At what biaxial strain in the (11-20) plane does the density of NbN (WC type) reach 7.80 g/cm³, within 0.02 g/cm³? We answer this with revPBE calculations in VASP. Only a fixed set of settings can be run: -2, -1, 0, +1 and +2 %.

The first run, at 0 %, gives 8.04 g/cm³.

With the value too high, we look to what we know: stretching a crystal usually lowers its density. This points to +2 %, which gives 7.81 g/cm³. That falls within the tolerance. We are done after two runs.